Selecting, from crystals of space group R3m, a crystal of given maximum zone-centre phonon frequency without LO shift

This section searches 13 crystals of space group R3m for one whose maximum zone-centre phonon frequency without LO shift equals 412.74 cm⁻¹, allowing a deviation of 20.00 cm⁻¹. Each candidate is calculated separately in MACE 0.3.16 with MACE-MPA-0.

Previous calculations have established the bulk modulus of each candidate. The table below presents these values.

```
candidate   bulk modulus (GPa)
Si9Sn5                    72.1
Co2NiRu                  224.2
InBAsN                    71.4
ScTlTeSe                  33.7
SiGe3Sn6                  48.0
AlGa4As5                  68.5
Si4Ge5Pb                  68.3
Mg2Cu3O5                 119.0
SrTiO3                   129.8
TaNb3CO3                 264.9
AlB3P2N2                 177.6
Zn3Cd2Se4S                50.5
Ta2Nb2C3                 295.8
```

Earlier results for crystals of space group R3m show that those with a higher bulk modulus mostly also have a higher maximum zone-centre phonon frequency without LO shift. This tendency guides the choice of candidates here. The calculation for AlGa4As5, taken first, gives 333.32 cm⁻¹. Since the result falls short of the target, the next candidate is chosen with a higher bulk modulus. This is Mg2Cu3O5, with a bulk modulus of 119.0 GPa, and its calculation yields 510.21 cm⁻¹. Linear estimation from the two latest results indicates a bulk modulus of about 91.2 GPa. Of those remaining, Si9Sn5 (72.1 GPa) is the nearest, and it gives 399.54 cm⁻¹. The deviation from the target lies within the tolerance. This crystal is accordingly the one sought, found after three runs.